Here 13 crystals that contain lithium are screened for a longitudinal speed of sound of 4.199 km/s, with a tolerance of 0.080 km/s, by calculating one candidate after the other with PBEsol in GPAW.

The mean atomic mass is already known for every candidate and is listed below.

<table>
<tr><th>candidate</th><th>structure</th><th>mean atomic mass (u)</th></tr>
<tr><td>LiMgSn</td><td>half-Heusler</td><td>50.0</td></tr>
<tr><td>Li4Ga4SiGe3</td><td>P-43m</td><td>46.1</td></tr>
<tr><td>Ca2LiGa</td><td>Heusler</td><td>39.2</td></tr>
<tr><td>LiAlS2</td><td>P3m1</td><td>24.5</td></tr>
<tr><td>LiFePt2</td><td>P4/mmm</td><td>113.2</td></tr>
<tr><td>Li2LuBiS4</td><td>C2/m</td><td>65.8</td></tr>
<tr><td>Li2S</td><td>P6_3/mmc</td><td>15.3</td></tr>
<tr><td>Li3Ag</td><td>I4/mmm</td><td>32.2</td></tr>
<tr><td>LiBeSb</td><td>P4/nmm</td><td>45.9</td></tr>
<tr><td>NaLi7Se4</td><td>P-43m</td><td>32.3</td></tr>
<tr><td>LiBiTe2</td><td>R-3m</td><td>117.8</td></tr>
<tr><td>Na3Li3Sb2</td><td>P-6m2</td><td>41.7</td></tr>
<tr><td>LiInSn</td><td>half-Heusler</td><td>80.2</td></tr>
</table>

The choice of candidates is guided by earlier results for crystals that contain lithium, in which a higher mean atomic mass has mostly gone together with a lower longitudinal speed of sound. For the first candidate, LiInSn, the calculated longitudinal speed of sound is 3.679 km/s. As the result lies below the target, the search continues with Li2LuBiS4, where the mean atomic mass is lower at 65.8 u, and obtains 4.102 km/s. The result is too low, so a crystal whose mean atomic mass is lower comes next. That is LiMgSn (50.0 u), which gives 3.787 km/s. This is a step away from the target for LiMgSn, which the rule of thumb did not predict, so the mean atomic mass is not the whole story. The search continues with the remaining candidates. Being too low, this calls for a candidate with a mean atomic mass that is lower. Ca2LiGa, at 39.2 u, gives 4.885 km/s. From a straight line through the last two points, the target should lie at a mean atomic mass of around 45.9 u. LiBeSb, at 45.9 u, is the closest of those left and gives 4.148 km/s. Since this meets the target value 4.199 km/s, the search is finished.